## On the biaxial strain in the (0001) plane required for a given in-plane stress of Mg2ZnO3 (P-3m1)

For Mg2ZnO3 (P-3m1), the biaxial strain in the (0001) plane is sought at which the in-plane stress comes to −6.185 GPa, within 0.800 GPa. Each run is a calculation with rigid-ion Morse in LAMMPS 22 Jul 2025. The set of settings at which calculations were possible is limited to -2, -1, +1 and +2 %.

The first calculation, at +1 %, gives 3.454 GPa. The value obtained so far is too high. Since more stretching needs more tensile stress, the next run uses −2 %, which gives −7.876 GPa. Since the results at −2 % and +1 % bracket the target, a run is made at −1 %, which lies between them. The value obtained is −3.776 GPa. No setting satisfies the requirement. The target, −6.185 GPa, falls between the results obtained with the neighbouring settings −2 % and −1 %, and neither is within the tolerance. Setting −2 % comes nearest, with −7.876 GPa. Interpolating linearly between the two gives approximately −1.6 %.